Screening crystals of two elements by minimum direct gap

To find a crystal with a minimum direct gap of 0.841 eV, within 0.100 eV, among 15 crystals of two elements, we calculate the minimum direct gap of the candidates one by one, with MGGAC in VASP. The crystal structures were relaxed beforehand with HSE06. The table below lists the known mean atomic mass of each candidate.

| candidate | mean atomic mass (u) |
|---|---|
| HgSe (P3_221) | 140 |
| InP (zinc blende) | 73 |
| Cu3N (ReO3 type) | 51 |
| SrN6 (Fddd) | 25 |
| SnO2 (rutile) | 50 |
| GeS2 (I-42d) | 46 |
| ZnS (P6_3mc) | 49 |
| TiO2 (Pnma) | 27 |
| WO3 (Pbcn) | 58 |
| Ga2S3 (Cc) | 47 |
| Nb2O5 (C2/m) | 38 |
| Cu3As (ReO3 type) | 66 |
| SiC (P6_3mc) | 20 |
| SiGe (zinc blende) | 50 |
| PbS (rock salt) | 120 |

We are guided by earlier results for crystals of two elements, in which those with a higher mean atomic mass mostly show a smaller minimum direct gap.

Our first choice is InP. The result is 1.778 eV. Too high. The next candidate, PbS, has a higher mean atomic mass of 120 u and gives 0.755 eV. So this is the crystal in question, and no further candidates need to be checked.